Target: a formation energy of -0.6937 eV/atom, within 0.1000 eV/atom. Candidates: 11 crystals of space group P2/m. Method: LDA in Quantum ESPRESSO, one candidate per run. Values of volume per atom for each candidate, from earlier calculations, are listed below.

```
candidate   volume per atom (Å³)
CoRhRu2                   12.395
Mg4CdHgO6                 10.404
CuSbBr4                   26.139
ReMoSe2C2                 14.946
Al7Co2Ni5                 11.246
CoNiRu2Si8                13.466
ReMoC2S2                  13.686
YScIn2N4                  12.300
CoPtRu2Si8                14.210
NiPdTe2Se2                20.075
Mg4CdCuO6                  9.749
```

Earlier results for crystals of space group P2/m show that those with a larger volume per atom mostly have a higher formation energy. This guides the choice of candidates. For Mg4CdHgO6, the first candidate, the calculated formation energy is -2.2600 eV/atom. Below target. Next is ReMoSe2C2, with a larger volume per atom (14.946 Å³). Result: 0.6417 eV/atom. A straight line through the last two results puts the target at a volume per atom of about 12.856 Å³. Of the remaining candidates, CoRhRu2 comes nearest (12.395 Å³), and it gives 0.1395 eV/atom. Too high. Moving to a smaller volume per atom, the next run is Al7Co2Ni5 (volume per atom 11.246 Å³), with a result of -0.6680 eV/atom. This is the required crystal. The search is complete after four runs.